### A search over the pressure for the lattice parameter a of ScAlGa2O6 (Cm)

The target is a lattice parameter a of 11.042 Å for ScAlGa2O6 (Cm), with a tolerance of 0.020 Å, and the setting to be varied is the pressure. The calculations are done with SevenNet-0+D3(BJ) in SevenNet. The calculations are possible at the settings 0, 2.5, 5 and 10 GPa and at no others.

At 0 GPa, the first run gives a value of 11.205 Å.

So far the value is too high. Since pressure usually shortens the lattice parameters, the next setting should lie on the side that corrects this, and 2.5 GPa was chosen. It gave 11.100 Å.

Drawing a straight line through the last two runs places the target near 3.9 GPa. The closest setting that can be used is 5 GPa, and there the result is 11.007 Å.

Since the target of 11.042 Å falls between the results for 2.5 GPa and 5 GPa, and these are neighbouring settings, no setting in between is available to try. Neither result is within the tolerance, so the search stops here. The better of the two is 5 GPa, with 11.007 Å, and interpolating linearly gives about 4.1 GPa as the point where the target would be met.